The goal is a lattice parameter b of 3.050 Å for GaInO3 (C2/m), within 0.005 Å. The setting varied is the pressure. Calculations use PBEsol in the unnamed plane-wave code. Runs are possible only at the following settings: 0, 4, 8 and 16 GPa.

Run one uses 0 GPa. It yields 3.147 Å. The value so far is too high. Since pressure usually shortens the lattice parameters, the next setting is taken from the side this points to. That setting is 4 GPa. It gives 3.119 Å. A linear estimate from the last two runs puts the target near 13.9 GPa. The closest setting that can be used is 16 GPa. It gives 3.050 Å. The target of 3.050 Å is reached within the tolerance. The search stops after three runs.